Finding the thickness of a film with (001) faces that gives YSc2N3 (Cmcm) a chosen band gap

Task: find the thickness of a film with (001) faces that brings the band gap of YSc2N3 (Cmcm) to 0.551 eV. The result may deviate by 0.030 eV. We compute with r2SCAN in VASP. The search is limited to the settings 4.7, 7, 9.3 and 11.7 Å.

At 4.7 Å, the first run yields 1.060 eV.

An extreme setting was tried first. The value there is too high. Only one direction is left open. Setting 9.3 Å is run next. It yields 0.631 eV.

The value moved toward the target but fell short of it. We go further, to 11.7 Å. The result is 0.540 eV.

That lies within the tolerance. The search took three runs.